### A screen of crystals that contain sulfur for a chosen lattice thermal conductivity at 300 K

Among 10 crystals that contain sulfur, we look for a lattice thermal conductivity at 300 K of 5.8 W/(m K) within 1.0 W/(m K). Candidates are run one after another with PET-OMat-S in UPET. For each candidate, the transverse speed of sound from earlier calculations is as follows.

```
candidate	structure	transverse speed of sound (km/s)
LiScS2	R-3m	3.6
KIrS2	P-3m1	2.6
Ga2Se2S	Imm2	2.2
ZnS	P6_3mc	2.9
Cd5TeSeS3	R3m	1.8
FeSeS	P2/m	4.1
RuS2	Pa-3	4.3
MgS	wurtzite	3.0
MgZn5Se2S4	P3m1	2.6
Al4CdAs4S	R3m	3.0
```

For crystals that contain sulfur, earlier results mostly pair a higher transverse speed of sound with a higher lattice thermal conductivity at 300 K. Candidates are picked with this in mind.

1. We start with Al4CdAs4S, which gives 16.8 W/(m K).
2. The value lies above the target. Next is Ga2Se2S, whose transverse speed of sound of 2.2 km/s is lower, and it gives 7.5 W/(m K).
3. Too high. Moving to a lower transverse speed of sound, we try Cd5TeSeS3 (1.8 km/s) and get 3.1 W/(m K).

A transverse speed of sound between 1.8 km/s and 2.2 km/s is what the results so far and the search rule ask for. None of the untried candidates has one, so the search closes without a hit. The nearest value was 7.5 W/(m K), for Ga2Se2S.